**A crystal with a prescribed minimum direct gap from among crystals that contain gallium**

The question here is which of 12 crystals that contain gallium has a minimum direct gap of 0.92 eV, to within 0.10 eV. I calculated the minimum direct gap of the candidates one after another with LDA, using SIESTA 5.4.2. From earlier calculations, I compiled the mean nearest-neighbour distance of all candidates, as listed below.

```
candidate   structure  mean nearest-neighbour distance (Å)
Ga3InTe4         P3m1                                 2.60
Sc3GaN4          R-3m                                 2.18
AlGaSbAs         P3m1                                 2.50
GaBAsP            R3m                                 2.09
GaAlN2          I-42d                                 1.89
Ga3InSe2S2       P3m1                                 2.44
GaInSe2          P3m1                                 2.54
Ga3As2P          P3m1                                 2.39
YSc2GaN4           P1                                 2.13
GaIn3O6            R3                                 2.04
Ga4B3P7            Cm                                 2.09
AlGa3O6            R3                                 1.89
```

I chose candidates using a trend seen in earlier results for crystals that contain gallium: those with a larger mean nearest-neighbour distance mostly have a smaller minimum direct gap.

My first calculation was for AlGaSbAs, giving 0.35 eV. Since the result is below the target, the next candidate was Ga3As2P, with a smaller mean nearest-neighbour distance of 2.39 Å. This gave 0.88 eV. This crystal is therefore the one I was looking for.